# Target density of MgTlH3 (cubic perovskite): scan over biaxial strain in the (110) plane

Calculations with PET-OMAD-S in UPET 0.3.1 were run for MgTlH3 (cubic perovskite) to find the biaxial strain in the (110) plane giving a density of 6.056 g/cm³, within 0.010 g/cm³. Calculations were possible only at 0, +1, +2 and +3 %, so the search was restricted to these settings.

At +2 %, the first calculation gave 5.976 g/cm³.

Because stretching a crystal usually lowers its density, a value that was too low pointed towards 0 %. The run at 0 % gave 6.128 g/cm³.

The last two runs, joined by a straight line, pointed to about +0.9 %. The next run was therefore made at +1 %, the nearest available setting, and gave 6.052 g/cm³.

This was close enough to the target, and we stopped the search at that point.

The following table records every run, in the sequence in which it was done.

```
strain (%)  density (g/cm³)
2                     5.976
0                     6.128
1                     6.052
```